**H5C5N3O (P-1): minimum direct gap against pressure**

We look for the pressure that brings the minimum direct gap of H5C5N3O (P-1) to 2.173 eV. A deviation of 0.020 eV is allowed. The method is vdW-DF, in SIESTA. Before these calculations, the structures were relaxed with r2SCAN+D3(BJ). The choice of setting is limited to 0, 2, 4, 6 and 8 GPa.

First run: 0 GPa. Result: 2.411 eV.

Run one used an end setting and came out too high. That leaves settings on one side only. Next is 4 GPa, which gives 2.165 eV.

The value lies within the tolerance, so we stop.